Among 13 crystals of four elements, one with a shear modulus of 36 GPa within 2 GPa is searched for. Each candidate is calculated in turn with r2SCAN using GPAW. Values of formation energy already calculated for the candidates are collected in the following table.

| candidate | formation energy (eV/atom) |
|---|---|
| Cs2AgBiBr6 (Fm-3m) | −1.426 |
| Be2GeSnP4 (I-4) | −0.313 |
| ZnCdSeS (P3m1) | −0.819 |
| Mg2SiGeP4 (I-4) | −0.468 |
| Be2SiGeP4 (I-4) | −0.398 |
| InTlAg2S4 (I-4) | −0.421 |
| ZnCdHgTe3 (P3m1) | −0.430 |
| ZnSiSbAs (I2_12_12_1) | −0.124 |
| Mg2SiGeAs4 (I-4) | −0.396 |
| CsRbCd2Br6 (Fm-3m) | −1.566 |
| Cs2AlGaS4 (C2) | −1.423 |
| Be2GaCuS4 (I-42m) | −0.955 |
| Li2Ga2TeSe3 (C2) | −0.972 |

Earlier results for crystals of four elements show that those with a higher formation energy mostly have a higher shear modulus. This is used to guide the choice of candidates.

First, Be2GeSnP4 is calculated. Its shear modulus is 61 GPa. The result is too high. ZnCdSeS, whose formation energy is lower at −0.819 eV/atom, follows and gives 22 GPa. A straight line through the last two results puts the target at a formation energy of about −0.637 eV/atom. Mg2SiGeP4 comes nearest among those left (−0.468 eV/atom) and gives 36 GPa. This matches 36 GPa within the tolerance, so the search is concluded with this crystal.